This search covers 13 crystals of space group Cm. It seeks a band gap of 0.66 eV (tolerance 0.08 eV) and calculates it with vdW-DF-cx in SIESTA 5.4.2 for one candidate at a time. Structural relaxation used a different method, r2SCAN. Known mean atomic masses of the candidates:

| candidate | mean atomic mass (u) |
|---|---|
| LuScC3N6 | 31 |
| Sc3Al2InN6 | 32 |
| AlGaIn2AsP3 | 62 |
| ZrHf4Ti3O4 | 84 |
| YScC3N6 | 23 |
| Co3NiRuSi10 | 41 |
| Ta3NbN5 | 78 |
| ScInN2 | 47 |
| Si5GeSnC5 | 33 |
| Hf2WMoO10 | 57 |
| Ga2In2AsP3 | 67 |
| Ta3NbO5 | 80 |
| AlIn2BiAs2 | 103 |

Guide for crystals of space group Cm, from earlier results: a higher mean atomic mass mostly comes with a smaller band gap.

For Ta3NbO5, the first candidate, the result is 0.00 eV. Too low. Next comes Hf2WMoO10, with a lower mean atomic mass of 57 u, giving 0.68 eV. This is the crystal that was sought, and the search ends.